The task is to find a crystal with a maximum zone-centre phonon frequency without LO shift of 345.1 cm⁻¹, within 8.0 cm⁻¹, among 10 crystals that contain tin. The maximum zone-centre phonon frequency without LO shift of each candidate is computed separately with PET-OMAD-S in UPET 0.3.1.

From earlier calculations, the candidates have the following mean nearest-neighbour distance:

```
candidate     structure  mean nearest-neighbour distance (Å)
HfAgSn            P-62m                               2.7939
TiFe2Sn         Heusler                               2.5806
Pt10Si2SnPb        Pmmm                               2.5394
Sn3Te2S           P-3m1                               3.0145
HfGeSn2As4           Cm                               2.5044
CuAuPdSn2          P3m1                               2.6328
CuSn4As3          P-6m2                               2.7012
InCuSn2P4           I-4                               2.3668
AuSn3        Cu3Au type                               3.2228
ZnSnTe2            R-3m                               2.9239
```

For crystals that contain tin, earlier results indicate that the maximum zone-centre phonon frequency without LO shift is mostly lower where the mean nearest-neighbour distance is larger. The choice of candidates follows this trend.

For HfGeSn2As4, the first candidate, the calculation gives 273.1 cm⁻¹.

The result falls short of the target. We therefore choose InCuSn2P4, whose mean nearest-neighbour distance is smaller (2.3668 Å), and obtain 340.0 cm⁻¹.

The result meets the target of 345.1 cm⁻¹, so this is the crystal that was looked for.